## Which strain along [001] under uniaxial stress sets the density of Bi4AsIO4 (C2/m) to a given value

Calculations with PBEsol in CP2K were used to find the strain along [001] under uniaxial stress at which the density of Bi4AsIO4 (C2/m) is 8.93 g/cm³, within 0.01 g/cm³. The setting can only take the values -1.5, -0.75, 0, +0.75 and +1.5 %.

I began at 0 % and got 8.99 g/cm³.

Current result: too high. Stretching a crystal usually lowers its density, so the correction points one way, and +1.5 % is the next run. It gives 8.93 g/cm³.

That is within the tolerance of the target, so the search stops here after two runs.